This memo reports a search for the biaxial strain in the (0001) plane at which CrMo3N4 (P-6m2) has a density of 8.651 g/cm³, to within 0.020 g/cm³. All runs use r2SCAN+SOC in the unnamed code. Runs are available only at -1.6, -0.8, 0, +0.8 and +1.6 %.

First, at +1.6 %: 8.459 g/cm³. The value so far is too low. Since stretching a crystal usually lowers its density, the next run moves to +0.8 %, which gives 8.556 g/cm³. The next setting comes from a straight line through the last two runs, which hits the target at roughly +0.02 %. Nearest available is 0 %, with 8.655 g/cm³. That is within tolerance of the target, so the search stops here.